**Finding the strain along [1-100] under uniaxial stress at which Li2MnN2 (P-3m1) has a given band gap**

The task is to find the strain along [1-100] under uniaxial stress at which Li2MnN2 (P-3m1) has a band gap of 0.324 eV. A deviation of 0.005 eV is allowed. Each run is a calculation with PBEsol, done in FLEUR. All structures were first relaxed. This was done with r2SCAN. A calculation is possible at -1.5, -0.75, 0, +0.75 and +1.5 %, but at no other setting.

First, a run at 0 %. This gives 0.302 eV. We are too low, but one run cannot show the way. The next run is at -0.75 %. It gives 0.267 eV. Draw a straight line through the last two results. It meets the target near +0.47 %. We run at +0.75 %, the closest setting. The result is 0.315 eV. The last step went the right way, but not far enough. So the next run is at +1.5 %, further on. It gives 0.327 eV. The target of 0.324 eV is reached within the tolerance. The search ends after four runs. The exact target of 0.324 eV would lie at about +1.312 %, by interpolation between the runs.